I want the volume per atom of Mo5SiB2 (I4/mcm) to come to 12.678 Å³, within 0.030 Å³, and I search for the biaxial strain in the (001) plane that achieves this with PBEsol calculations in the unnamed code. Runs are available at -2.4, -1.2, 0, +1.2 and +2.4 % and at no other setting.

Starting at 0 %, I obtain 12.390 Å³. With the value too low, I look at what we know: stretching a crystal usually gives it more volume. This points me to +1.2 %, and that run gives 12.543 Å³. A straight line through the last two runs reaches the target at about +2.3 %. The nearest setting available is +2.4 %, and it gives 12.698 Å³. This meets the target of 12.678 Å³ within the tolerance, and the search stops.